Finding the thickness of a film with (001) faces that gives YbTe (rock salt) a target band gap

The question is which thickness of a film with (001) faces brings the band gap of YbTe (rock salt) to 2.172 eV within 0.020 eV. I calculate this with HSE03 in VASP. Before these calculations, the structures were relaxed with r2SCAN. My calculations cover 6.2, 9.3, 12.5 and 15.6 Å and nothing else.

The first run, at 6.2 Å, gives 2.497 eV. At the extreme setting used first, the computed value is too high. The remaining settings lie on a single side, and 12.5 Å is taken next. It gives 2.103 eV.

I next take 9.3 Å, between 6.2 Å and 12.5 Å, since the target lies between their results. This gives 2.176 eV. This falls within the tolerance, so I ended the search.